**Finding the biaxial strain in the (100) plane that gives ZnWO4 (P2/c) the wanted strain normal to the plane**

We looked for the biaxial strain in the (100) plane at which the strain normal to the plane of ZnWO4 (P2/c) comes to 0.992 %, give or take 0.200 %. All runs were done with PBE in VASP. Keep in mind that results exist only at -2, -1, +1 and +2 %.

A first calculation at +1 % comes out at -0.906 %. So far the result is too low. We know that a crystal that is stretched in a plane usually gets thinner across it, so the search moves to -2 %. That run gives 1.927 %. From the last two runs, a linear estimate gives roughly -1.0 %. The next run is at -1 %, the nearest available, and gives 0.949 %. This lands within the tolerance around the target of 0.992 %, so no further runs are needed.